Screening crystals that contain germanium for a given effective hole mass

An effective hole mass of 0.331 mₑ, within 0.080 mₑ, is the target. The 14 candidates are crystals that contain germanium, and each is calculated individually with PBE+D3(BJ) in VASP 6.6.1. The table below lists the band gap for each candidate. The values come from earlier calculations.

| candidate | band gap (eV) |
|---|---|
| Si2GeSnO8 (P1) | 3.1 |
| ZrHfGe2O8 (Pmm2) | 1.1 |
| MgGeO2 (Amm2) | 1.0 |
| SiGeP2 (P3m1) | 1.0 |
| PbGeO3 (Cmcm) | 1.6 |
| SiGe5AsP5 (Cm) | 0.4 |
| SiGeP2 (Cm) | 0.4 |
| GeSn3Se3S5 (Pm) | 0.5 |
| Si3Ge3N8 (R-3m) | 2.6 |
| GePbBr6 (P312) | 0.9 |
| Mg2GeSnN4 (Pc) | 1.8 |
| ZrGePb2O6 (Pmm2) | 2.2 |
| MgCdGeSnO6 (R3) | 1.5 |
| BeGeS3 (R3m) | 0.7 |

For crystals that contain germanium, earlier results link band gap and effective hole mass. Those with a larger band gap mostly have a larger effective hole mass. This relation guides the choice. The first calculation is for GeSn3Se3S5. It yields an effective hole mass of 0.639 mₑ. The result is above the target. The next candidate, SiGe5AsP5, has a smaller band gap of 0.4 eV and gives 0.276 mₑ. The target was 0.331 mₑ, and this result lies within the tolerance. This crystal is therefore the one that was sought.